The aim is to find the strain along [100] under uniaxial stress that brings the uniaxial stress of SnPb2Se2S (Immm) to 0.665 GPa, within 0.070 GPa. This is done by a sequence of calculations with PET-OMat-S in UPET. The settings open to calculation are restricted to -1.5, -0.75, +0.75 and +1.5 %.

A value of -0.325 GPa results from the first run, at -0.75 %. The value obtained so far is too low. Since more stretching needs more tensile stress, the next run is made at +1.5 %, which gives 0.671 GPa. The tolerance is thereby met, and no further runs are needed. Interpolation between the runs places the exact value of 0.665 GPa at about +1.486 %.